Here is how I found the biaxial strain in the (001) plane at which GaCoCuSb (Pmc2_1) has a strain normal to the plane of 1.3 %, to within 0.3 %. All runs were done with PBEsol in VASP. Runs are possible only at -2, -1, +1 and +2 %, so that is the set of settings to choose from.

My starting point was +1 %, and the result there was -1.2 %.

Since the value was too low and a crystal that is stretched in a plane usually gets thinner across it, the sensible next step was -2 %. It gave 2.8 %.

From a linear estimate based on the last two runs, the target should lie near -0.9 %, so I went to the nearest available setting, -1 %, and got 1.4 %.

Since this lies within the tolerance, the search was complete after three runs.

For reference, the table below lists every run from above in the order it was done.

| strain (%) | normal strain (%) |
|---|---|
| 1 | -1.2 |
| -2 | 2.8 |
| -1 | 1.4 |